Biaxial strain in the (001) plane and the volume per atom of InAgSe2 (I-42d)

The target is a volume per atom of 26.73 Å³ for InAgSe2 (I-42d), within 0.02 Å³. To find the biaxial strain in the (001) plane that gives it, runs with LDA in CP2K 2026.2 were made. Only the following settings are available for the runs: -2, -1, 0, +1 and +2 %.

At 0 %, the first run gives 26.68 Å³.
It is known that stretching a crystal usually gives it more volume. As the current value is too low, the next setting is +1 %, and it gives 26.80 Å³.
Here no available setting meets the tolerance. The target of 26.73 Å³ falls between the results for the adjacent settings 0 % and +1 %. The closest result is 26.68 Å³, from 0 %. On a straight line between the two, the target would lie at about +0.4 %.